# How strain along [0001] under uniaxial stress controls the density of GaN (wurtzite)

For GaN (wurtzite), the density depends on strain along [0001] under uniaxial stress. Which value gives 6.246 g/cm³, within 0.005 g/cm³? LDA calculations in SIESTA 5.4.2 decide. The choice of settings is fixed. Calculations can be done at -3, -2, -1 and 0 %, and at no other values.

First try: 0 %. This gives 6.208 g/cm³. Our value is too low. Because stretching a crystal usually lowers its density, the search moves toward −2 %. That run gives 6.282 g/cm³. By a straight line through the last two points, the target lies at about −1.0 %. The run at −1 %, the nearest setting, gives 6.245 g/cm³. It meets the tolerance. In total the search took three runs.